# Selecting from crystals of space group P-31c that contain fluorine by lattice parameter a

The search covers 9 crystals of space group P-31c that contain fluorine and seeks a lattice parameter a of 5.35 Å, within 0.01 Å, using PBE+U in VASP for one candidate after another.

The table below gives the known mean atomic mass for all candidates.

| candidate | mean atomic mass (u) |
|---|---|
| BaLiFeF6 | 35 |
| BaVAgF6 | 46 |
| MgVCuF6 | 28 |
| MnCrCuF6 | 32 |
| CaCoAgF6 | 36 |
| CaMnZnF6 | 30 |
| MgNiAgF6 | 34 |
| CrCoAgF6 | 37 |
| SrCrCuF6 | 35 |

Earlier results for crystals of space group P-31c that contain fluorine show that those with a higher mean atomic mass mostly have a larger lattice parameter a. This guides the choice of candidates.

The first candidate is BaVAgF6. Its lattice parameter a is 5.94 Å.

Since the value lies above the target, the search picks MnCrCuF6, whose mean atomic mass of 32 u is lower. It gives 5.34 Å.

The crystal therefore fits the target, which ends the search.